**Finding a target volume per atom among crystals of three elements**

Question: which of 11 crystals of three elements has a volume per atom of 21.094 Å³, within 0.400 Å³? Method: SevenNet-l3i5 in SevenNet 0.13.0, one candidate per run.

The mean atomic mass is available for all candidates before the search. The list follows.

| candidate | mean atomic mass (u) |
|---|---|
| TiCo6Si6 (P6/mmm) | 43.8 |
| ScInO3 (P6_3/mmc) | 41.6 |
| CdGeN2 (R3m) | 53.3 |
| LuCo4P2 (P4_2/mnm) | 67.5 |
| TiCo6Ge6 (P6/mmm) | 64.4 |
| TiMoC (R3m) | 51.9 |
| SiGe3Sn2 (Cm) | 80.6 |
| NiRuGe2 (P4/mmm) | 76.3 |
| SrHgO2 (R-3m) | 80.1 |
| Al2BN3 (Immm) | 17.8 |
| SrZrO3 (Imma) | 45.4 |

Within crystals of three elements, the volume per atom is mostly larger where the mean atomic mass is higher. Earlier results show this trend. It guides which candidate comes next.

1. Starting with TiMoC gives 12.681 Å³.
2. The result is below the target. The next candidate should have a higher mean atomic mass. SiGe3Sn2, at 80.6 u, gives 26.527 Å³.
3. The last two points, joined by a straight line, reach the target near a mean atomic mass of 69.3 u. LuCo4P2 is the nearest candidate left (67.5 u). It gives 12.380 Å³.
4. A linear estimate from the last two results gives a mean atomic mass of about 75.6 u. The closest remaining candidate is NiRuGe2, at 76.3 u. The result is 13.305 Å³.
5. This is too low. A crystal with a higher mean atomic mass is next: SrHgO2, with 80.1 u. It gives 21.125 Å³.

The crystal meets the target. No further candidates are needed.